Which of 12 crystals of space group R-3m has a mean nearest-neighbour distance of 2.4441 Å, within 0.0400 Å? The mean nearest-neighbour distance is calculated with PBE+D3(BJ) in the unnamed code, one candidate at a time. The mean atomic mass of each candidate is already known and is listed below.

```
candidate  mean atomic mass (u)
AlCuO2                     30.6
ZnCl2                      45.4
Bi2TeSe2                  140.7
PbI2                      153.7
VAuO2                      70.0
NaAsSe2                    64.0
Al4Te3                     70.1
AlAuI4                    121.9
Bi2Te2O                   137.8
Bi2Te2Se                  150.4
AlAuBr4                    90.6
Bi2Te2S                   141.0
```

Among crystals of space group R-3m, a higher mean atomic mass has mostly gone with a larger mean nearest-neighbour distance in earlier results. The search uses this to pick candidates.

Candidate 1 is NaAsSe2. The calculation gives 2.7662 Å.

That is above the target, so the next candidate has a lower mean atomic mass: AlCuO2, at 30.6 u. It gives 1.8783 Å.

A linear estimate through the last two points gives a mean atomic mass of about 51.9 u. The remaining crystal closest to that is ZnCl2, at 45.4 u. It comes out at 2.4691 Å.

That matches the target 2.4441 Å within the tolerance, and the search ends after three runs.